For Hf2GeSnO8 (Immm), the question is which strain along [100] under uniaxial stress gives an electronic permittivity of 4.61 within 0.01. It is answered with PBEsol calculations, run in VASP 6.6.1. Calculations can be run only at the settings -2.4, -1.2, 0, +1.2 and +2.4 %, so the answer has to be taken from among these values.

The result of the first run, at -1.2 %, is 4.58. This is too low. With only one run, the direction is not yet known, so a second run is made at 0 %. It gives 4.61. Since this falls within the tolerance, the search is complete after two runs.